Which of 11 crystals that contain tin has a band gap of 2.74 eV, within 0.20 eV? We calculate the band gap for one candidate at a time, with LAK in VASP. The geometries are those relaxed with PBE, not with the method used for the values.

Each candidate comes with a known mean atomic mass, listed below.

```
candidate,structure,mean atomic mass (u)
MgCdSn2O6,Cm,47
SnGeSiC,R3m,58
SnPb2Se2S,P3m1,121
CdSnN2,P3m1,65
GeSnN2,P2_1/c,55
SnSiO4,P2_1/c,35
Sr3ZrSn2O9,P-3m1,49
Mg2GeSnO6,R3,34
CuSn5O6,Cm,63
CsSnBr2Cl,P4/mmm,89
GeSn3O8,P3,46
```

The choice follows a trend from earlier results for crystals that contain tin: a higher mean atomic mass mostly comes with a smaller band gap.

The first candidate is CdSnN2. Its band gap comes out as 0.00 eV. Too low. Mg2GeSnO6 has a lower mean atomic mass, 34 u. Its result is 3.91 eV. Fit a straight line to the last two results. The target sits at a mean atomic mass of about 43 u. GeSn3O8, with 46 u, is the best match left and yields 2.67 eV. This is within the tolerance of the target, and the search stops after three runs.